Finding the strain along [0001] under uniaxial stress that gives AlH3 (R-3c) a chosen uniaxial stress

The question is at which strain along [0001] under uniaxial stress the uniaxial stress of AlH3 (R-3c) reaches 1.092 GPa, within 0.200 GPa. Calculations with r2SCAN in GPAW answer it. Runs are available only at -2, -1, +1 and +2 %.

Starting at −1 %, the value is −1.153 GPa. So far the value is too low. It is known that more stretching needs more tensile stress. The search therefore moves to +1 %, which gives 1.176 GPa. This meets the target of 1.092 GPa within the tolerance. The search is complete. By interpolation between the runs, 1.092 GPa itself would lie at about +0.93 %.